### Search over pressure for a chosen band gap of Hf3SnO8 (P-4m2)

Which pressure brings the band gap of Hf3SnO8 (P-4m2) to 3.30 eV, give or take 0.01 eV? The answer comes from r2SCAN calculations in VASP. At present, the runs are limited to 0, 2, 4 and 6 GPa.

First, at 6 GPa: 3.43 eV. With the first run at an extreme setting and a result above the target, there is no room to go further out. The search continues with 4 GPa and obtains 3.39 eV.

A straight line through the last two runs reaches the target at about -0.5 GPa. The nearest available setting is 0 GPa, which gives 3.30 eV. This is within the tolerance, so the search ends here.